We search 10 crystals of space group Imm2 for an effective hole mass of 2.04 mₑ within 0.08 mₑ, running PBE in VASP for one candidate after another.

Previous calculations provide the band gap of every candidate, as listed below.

```
candidate	band gap (eV)
Al2Ga2InP5	1.42
HfTi2GeO8	1.47
Sc2GeSeS3	0.46
Al3In2Sb4As	0.32
Zn7Te2Se2S3	0.87
BaAl2SnO6	0.98
Si4GeSn	0.33
YAlGaN3	1.37
Ga5SbP4	0.47
Sn2Pb4Sb2O13	1.32
```

Among crystals of space group Imm2, a larger band gap has mostly gone with a larger effective hole mass in earlier results. The search uses this to pick candidates.

The search begins with Al2Ga2InP5, whose effective hole mass is 0.41 mₑ.

That is too low, so a crystal with a larger band gap comes next: HfTi2GeO8, with a band gap of 1.47 eV. It gives 2.08 mₑ.

This is the crystal the search was looking for.